## Screening crystals of the CsCl type for a target bulk modulus

The question is which of 10 crystals of the CsCl type reaches a bulk modulus of 26 GPa within 6 GPa. Calculations with PET-OMat-S in UPET 0.3.1 address one candidate at a time.

The volume per atom of each candidate is known from earlier calculations:

| candidate | volume per atom (Å³) |
|---|---|
| GaCo | 11.98 |
| InTe | 28.92 |
| GdZn | 23.53 |
| AlCo | 11.59 |
| CaTl | 29.78 |
| InCo | 15.25 |
| ScAg | 20.30 |
| FeCo | 11.48 |
| MnAu | 16.57 |
| LiZn | 14.70 |

Among crystals of the CsCl type, a larger volume per atom mostly goes with a lower bulk modulus, according to earlier results. The search uses this. The search begins with MnAu, which gives 104 GPa. A candidate with a larger volume per atom should bring the value down. The next one is GdZn, whose volume per atom is 23.53 Å³, and it gives 52 GPa. Linear estimate: target at volume per atom ≈ 27.01 Å³. The closest remaining candidate, InTe at 28.92 Å³, gives 35 GPa. Above target. CaTl, whose volume per atom is larger at 29.78 Å³, gives 29 GPa. This crystal is the one sought. Search complete.